To find a crystal among 13 crystals that contain gallium with a lattice thermal conductivity at 300 K of 28.3 W/(m K) (within 2.0 W/(m K)), candidates were calculated one after another at the PET-OMat-S level using UPET.

The following table collects the Debye temperatures of the candidates, which are known from earlier calculations.

| candidate | structure | elastic Debye temperature (K) |
|---|---|---|
| AlGa2AsP2 | I-4m2 | 402.91 |
| Al2GaP2N | Cm | 542.62 |
| AlGa2SbP2 | I-4m2 | 348.16 |
| Ga2InSbAs2 | P3m1 | 240.40 |
| Al3GaIn2As6 | P3m1 | 302.50 |
| AlGa2InSb4 | Amm2 | 229.44 |
| AlGaBi2 | R3m | 185.41 |
| Ga2InN3 | P3m1 | 512.50 |
| AlGaBi2 | I-42d | 185.76 |
| GaIn2Bi3 | I-4m2 | 147.33 |
| YGaN2 | P-4m2 | 351.36 |
| Ga2InN3 | I-4m2 | 513.60 |
| Al3Ga2InP6 | P3m1 | 427.71 |

Since earlier results for crystals that contain gallium show that a higher Debye temperature mostly goes with a higher lattice thermal conductivity at 300 K, the candidates are chosen with this in mind. The first candidate is Ga2InSbAs2, with a calculated lattice thermal conductivity at 300 K of 4.9 W/(m K). With the result below the target, we turned to AlGa2AsP2, whose Debye temperature of 402.91 K is higher, and found 25.2 W/(m K). On a linear estimate from the two most recent results, the target corresponds to a Debye temperature near 427.73 K. The closest remaining candidate is Al3Ga2InP6, at 427.71 K. Its result is 28.8 W/(m K). With this result, the search has found the crystal it was looking for, after three runs.